Here the goal is a Young's modulus of 212 GPa, to within 7 GPa, among 14 crystals of space group Pm. I did the calculations one by one with PET-OMat-S in UPET.

The table below lists the volume per atom of every candidate, as known from earlier calculations.

| candidate | volume per atom (Å³) |
|---|---|
| Al2Ga5In3As10 | 25.433 |
| CdHg5Se6 | 30.672 |
| Cs4Sn3PbI12 | 47.606 |
| Fe3Co2Ni3 | 10.629 |
| Nb3Ir3Si2GeSn | 17.602 |
| Co2Pt2Si3Ge | 13.845 |
| HfNiPt2Si4 | 15.499 |
| Ni8Si7Ge | 12.305 |
| In2Ni4CuAg | 14.109 |
| Zr3VRuMoSi3 | 16.432 |
| TiNiIr2Si4 | 14.131 |
| AlInAsP | 24.816 |
| GaIn5Sb6 | 35.448 |
| CoIr | 12.917 |

For crystals of space group Pm, earlier results show that those with a larger volume per atom mostly have a lower Young's modulus, so I used that to guide the choice.

First I calculated Ni8Si7Ge and got 159 GPa.

The value is too low, so Fe3Co2Ni3 is tried next for its smaller volume per atom of 10.629 Å³. It gives 212 GPa.

This crystal is the one I was searching for.